## Which of the point defects in crystals that contain selenium has the wanted change in volume per atom

Using MACE-MPA-0+D3(BJ) in MACE 0.3.16, we calculate the change in volume per atom of candidates from a set of 10 point defects in crystals that contain selenium, one at a time, until one lies within 0.200 % of 1.551 %. From earlier calculations we already know the distance to the site's neighbours of every candidate. The values are collected here:

\begin{tabular}{lrrr}
\hline
candidate & crystal structure & defect & mean distance to neighbours (Å) \\
\hline
Mo4Te2Se3S3 & P3m1 & 25\% Sb & 2.6235 \\
Ga4In4Se7S & P3m1 & 8.33\% Zn & 2.4642 \\
SnSeS & P3m1 & Br-doped, cell of 27 atoms & 2.8816 \\
Ga2In2TeSe3 & P3m1 & As-doped, cell of 32 atoms & 2.5949 \\
Zn5HgSe3S3 & P3m1 & 20\% Al & 2.4548 \\
Cu2ZnSnSe4 & I-4 & Sb-doped, cell of 32 atoms & 2.6998 \\
HfSe2 & CdI2 type & 5.56\% Br, −0.75\% biaxial strain in the (0001) plane & 2.7980 \\
W3MoSe8 & Pmm2 & Bi-doped, cell of 24 atoms & 2.8315 \\
Mg7SeS6 & Imm2 & 8.33\% Sb & 2.7282 \\
Mo4Se5S3 & P3m1 & W-doped, cell of 36 atoms & 2.4764 \\
\hline
\end{tabular}

Among point defects in crystals that contain selenium, a larger distance to the site's neighbours mostly goes with a larger change in volume per atom, according to earlier results. That helps us decide which candidate to try. Our first candidate, Ga4In4Se7S with 8.33% Zn, gives a change in volume per atom of −0.575 %. That is too low, so we move to a crystal with a larger distance to the site's neighbours: Sb-doped Cu2ZnSnSe4, at 2.6998 Å. It gives 0.831 %. A straight line through the last two results puts the target at a distance to the site's neighbours of about 2.8204 Å. Among the remaining candidates, Bi-doped W3MoSe8 comes nearest (2.8315 Å), and it gives 1.842 %. The last two results give a linear estimate of about 2.7936 Å for the distance to the site's neighbours. Of the crystals still left, HfSe2 with 5.56% Br is closest at 2.7980 Å. Its result is 1.457 %. Its value is close enough to 1.551 %, which makes it the crystal we wanted. The search took four runs.